We search for the uniaxial strain along z that brings the shortest interatomic distance of Ba (bcc) to 4.343 Å, with a tolerance of 0.003 Å. Each run uses PBE in the unnamed plane-wave code. The choice of settings is limited to -3, -2.5, -1.5, -1, -0.5, 0, +1, +2 and +2.5 %.

At +2.5 %, the first calculation yields 4.388 Å. The value so far is too high. Since stretching a crystal usually moves its atoms apart, the next run uses +2 %. It gives 4.380 Å. From the last two runs, a linear estimate gives roughly -0.31 %. The nearest setting is -0.5 %, with a result of 4.344 Å. The value is close enough to the target, so the search ends after three runs.

The table below lists all runs described above, in the order in which they were made.

| strain (%) | shortest distance (Å) |
|---|---|
| 2.5 | 4.388 |
| 2 | 4.380 |
| -0.5 | 4.344 |